The shear strain between [1-100] and [11-20] at which ZnS (wurtzite) reaches a target band gap

I looked for the shear strain between [1-100] and [11-20] at which the band gap of ZnS (wurtzite) reaches 1.82 eV, within 0.01 eV, by calculating it with LDA in FLEUR. The crystal structures had been relaxed with HSE06 before these calculations. Only 0, +1.2, +2.4 and +3.6 % can be used as settings.

A first run at 0 % results in 1.87 eV. First run: an extreme setting, and the value is too high. There is nothing further out in that direction, so the search moves the other way. +1.2 % gives 1.84 eV. A linear estimate from the last two points gives about +2.0 %, so I chose the nearest available setting, +2.4 %. This yields 1.82 eV. With 1.82 eV at +2.4 %, the target is met after three runs.